We asked at which pressure the lattice parameter b of Ag4TeSe (Pc) reaches 4.428 Å, to within 0.004 Å, and answered this with r2SCAN calculations in VASP 6.6.1. The setting can take only the values 0, 0.5, 1 and 1.5 GPa, and no other values were available for the calculations.

At 0 GPa, the first calculation yields 4.458 Å.

At this point the value is too high. It is known that pressure usually shortens the lattice parameters. Following this, we chose 0.5 GPa, which gives 4.428 Å. This is within the tolerance, so the search is complete.